# Selecting a candidate by maximum zone-centre phonon frequency without LO shift from crystals that contain phosphorus

To find which of 11 crystals that contain phosphorus reaches a maximum zone-centre phonon frequency without LO shift of 585.3 cm⁻¹ (within 20.0 cm⁻¹), candidates were run one by one with PET-OMat-S in UPET.

For guidance, the table gives the already known mean atomic mass of every candidate.

```
candidate,mean atomic mass (u)
Al2GaIn2P5 (Imm2),50.8
Al2InP2N (I-4m2),40.8
GaSb2AsP2 (Imm2),75.0
Al7Sb4P3 (Imm2),54.9
MnCdPI (P3m1),81.3
Ga5SbAs2P4 (Cm),62.0
MgCuP (P6_3/mmc),39.6
Sc2B2SbP3 (Fmm2),40.8
CoPO4 (P3_121),25.7
Ge3P2N2 (P2_1/m),44.0
Na6SbPTe8 (Amm2),82.0
```

Within crystals that contain phosphorus, the mean atomic mass and the maximum zone-centre phonon frequency without LO shift have tended to move in opposite directions: those with a higher mean atomic mass mostly have a lower maximum zone-centre phonon frequency without LO shift. This informs the choice.

A first calculation for MnCdPI returns 224.5 cm⁻¹. That is too low, so a crystal with a lower mean atomic mass is next: Al2GaIn2P5, with a mean atomic mass of 50.8 u. It gives 427.0 cm⁻¹. Drawing a straight line through the last two points places the target near a mean atomic mass of 27.0 u. CoPO4 (25.7 u) is nearest among those left and gives 1068.1 cm⁻¹. A straight line through the last two results puts the target at a mean atomic mass of about 44.6 u. Of the remaining candidates, Ge3P2N2 comes nearest (44.0 u), and it gives 808.2 cm⁻¹. After four runs, the search ends without a candidate. The guiding rule and the data collected place the required mean atomic mass between 44.0 u and 50.8 u, and no remaining untried candidate lies there. Closest result: Al2GaIn2P5, with 427.0 cm⁻¹.